The task is to find, among 14 films with (001) faces, one with an electron affinity of 3.68 eV ± 0.10 eV. Candidates are calculated one by one with PBE in VASP. For each candidate, the band gap is already known from earlier calculations. The values follow.

<table>
<tr><th>candidate</th><th>crystal structure</th><th>film</th><th>band gap (eV)</th></tr>
<tr><td>RbF(001)</td><td>rock salt</td><td>11.5 Å</td><td>4.8</td></tr>
<tr><td>Ge(001)</td><td>P4_32_12</td><td>7.2 Å, H-capped</td><td>1.4</td></tr>
<tr><td>LaLuO3(001)</td><td>P2_1/m</td><td>13.3 Å</td><td>2.7</td></tr>
<tr><td>HfO2(001)</td><td>–</td><td>8 Å, Hf at the surface</td><td>3.2</td></tr>
<tr><td>BaAg2SnSe4(001)</td><td>I222</td><td>12.9 Å</td><td>0.6</td></tr>
<tr><td>SiGe(001)</td><td>Pmma</td><td>11.2 Å, H-capped</td><td>1.2</td></tr>
<tr><td>GaInO3(001)</td><td>C2/m</td><td>17.9 Å</td><td>0.5</td></tr>
<tr><td>BaO2(001)</td><td>I4/mmm</td><td>3.5 Å</td><td>2.8</td></tr>
<tr><td>SrMoO4(001)</td><td>I4_1/a</td><td>12.2 Å</td><td>3.6</td></tr>
<tr><td>ScTaO4(001)</td><td>P2/c</td><td>5.2 Å</td><td>3.0</td></tr>
<tr><td>LuN(001)</td><td>rock salt</td><td>7.1 Å</td><td>0.4</td></tr>
<tr><td>MgO(001)</td><td>rock salt</td><td>17.0 Å</td><td>3.6</td></tr>
<tr><td>SrS(001)</td><td>rock salt</td><td>12.1 Å</td><td>2.5</td></tr>
<tr><td>Mg2ZnO3(001)</td><td>–</td><td>9 Å, Mg at the surface</td><td>1.3</td></tr>
</table>

In films with (001) faces, band gap and electron affinity mostly move in opposite directions, according to earlier results. So a larger band gap points to a smaller electron affinity. This guides the choice.

The search starts with BaO2(001), whose electron affinity is 1.48 eV.

This is below the target. A candidate with a smaller band gap is needed, and BaAg2SnSe4(001) (0.6 eV) is chosen. It gives 4.21 eV.

A straight line through the last two results reaches the target at a band gap near 1.0 eV. The closest candidate still left is SiGe(001) (1.2 eV), which gives 3.66 eV.

This is the crystal that was sought. The search ends.